### What biaxial strain in the (001) plane gives NaGdO2 (I4_1/amd) the volume per atom we want?

At which biaxial strain in the (001) plane does the volume per atom of NaGdO2 (I4_1/amd) reach 14.741 Å³, give or take 0.020 Å³? Calculations with PET-OMat-S in UPET 0.3.1 can answer that. Only 0, +1, +2 and +3 % are available as settings for the runs.

A first calculation at +3 % yields 14.890 Å³. With the current value too high, we can use a simple physical fact. Stretching a crystal usually gives it more volume. Following this, the search moves to +1 % and obtains 14.618 Å³. On a straight line through the last two points, the target sits at about +1.9 %. The closest setting available is +2 %, with a result of 14.743 Å³. That is within the tolerance, so the search ends here after three runs.